Which of 10 crystals that contain germanium has a mean nearest-neighbour distance of 2.425 Å, within 0.040 Å? The mean nearest-neighbour distance is calculated with PBE in VASP, one candidate at a time.

Already known for all candidates is the mean atomic mass, listed here:

| candidate | mean atomic mass (u) |
|---|---|
| Si2GeSnC2 (Cm) | 45 |
| TiGeN2O (Cc) | 33 |
| Co2SiGe (P2_1/c) | 55 |
| MnGe3Te4 (Cmmm) | 98 |
| Ba2Ge (Pnma) | 116 |
| HfFe6Ge6 (P6/mmm) | 73 |
| CdNi2Ag2Ge (P-6m2) | 86 |
| Si3Ge4Sn (Cc) | 62 |
| SiGeSn3 (R3m) | 91 |
| NiIrSiGe (Pmn2_1) | 88 |

We rely on a trend seen in crystals that contain germanium. There, the mean nearest-neighbour distance is mostly larger when the mean atomic mass is higher. The trend applies only to crystals that contain germanium.

First comes Co2SiGe. The calculated mean nearest-neighbour distance is 2.298 Å.

This is too low. The next candidate should have a higher mean atomic mass. Si3Ge4Sn, at 62 u, gives 2.445 Å.

Its result lies within the tolerance of the target value, 2.425 Å. This crystal is the one sought.